We sought the crystal among 14 crystals of space group P4/nmm whose mean nearest-neighbour distance is 2.99 Å, within 0.03 Å. The mean nearest-neighbour distance was calculated for one candidate at a time with PET-OMat-S in UPET 0.3.1.

The mean atomic mass of each candidate is already known and is listed below.

| candidate | mean atomic mass (u) |
|---|---|
| LaPd2Sb2 | 119.1 |
| CoNiSi4 | 38.3 |
| ZrBrCl | 68.9 |
| SmPTe | 103.0 |
| CuBiSeO | 91.9 |
| NiAg2Sn | 98.3 |
| SnPbTe2 | 145.3 |
| RbLiS | 41.5 |
| MnZnGe | 64.3 |
| BaZrN2 | 64.1 |
| Pb2SeS | 131.4 |
| WMoO6 | 47.0 |
| ZrNiP2 | 53.0 |
| KLiS | 26.0 |

The search is guided by a trend seen in earlier results for crystals of space group P4/nmm. In these, a higher mean atomic mass is mostly accompanied by a larger mean nearest-neighbour distance. The first calculation, for LaPd2Sb2, gave 2.82 Å. Since the value was below the target, we chose a crystal with a higher mean atomic mass. The choice was Pb2SeS, at 131.4 u, which gave 3.00 Å. It is therefore the crystal that was looked for. The search required two runs.